### Search for the share of Sn replaced by Ge that sets the density of Sn2O3 (R-3)

This section searches for the share of Sn replaced by Ge that gives Sn2O3 (R-3) a density of 4.88 g/cm³, with a tolerance of 0.04 g/cm³. All runs use rev-vdW-DF2, as implemented in VASP. The available settings are limited to 0, 25, 50, 75 and 100 %.

A first calculation at 100 % gives 4.69 g/cm³.

The first run sat at the limit of the available settings and fell short of the target. The next run, with 50 %, gives 5.07 g/cm³.

Drawing a straight line through the last two results gives about 75 % for the target. We use 75 %, the nearest available setting, and obtain 4.90 g/cm³.

The target value 4.88 g/cm³ is reached within the tolerance, which ends the search.